Finding a crystal with a chosen mean nearest-neighbour distance among crystals of three elements

Which of 11 crystals of three elements has a mean nearest-neighbour distance of 2.3889 Å, within 0.0500 Å? We calculate the mean nearest-neighbour distance with PBEsol in Quantum ESPRESSO, one candidate after another.

We start from the known mean atomic mass of the candidates, listed below.

\begin{tabular}{lrr}
\hline
candidate & structure & mean atomic mass (u) \\
\hline
B2SeC & I-42d & 28 \\
MgNi3Si & Pm-3m & 46 \\
Li4I3Br & Pm-3m & 61 \\
Cs3KH4 & Pm-3m & 55 \\
Si5GeN8 & Pm & 23 \\
GaInS3 & R3c & 56 \\
Li2AuGe & F-43m & 71 \\
VCrB4 & Immm & 24 \\
TiNbNi4 & F-43m & 63 \\
SrCaO4 & I422 & 32 \\
MnFe2Si & Heusler & 49 \\
\hline
\end{tabular}

For crystals of three elements, earlier results link a higher mean atomic mass to a mostly larger mean nearest-neighbour distance, and the search relies on this link.

We calculate MgNi3Si first and obtain 2.2599 Å.

Since the result is too low, the next candidate has a higher mean atomic mass. We choose MnFe2Si (49 u) and obtain 2.3904 Å.

The value lies within the tolerance, so this is the crystal in question and no further candidates need checking.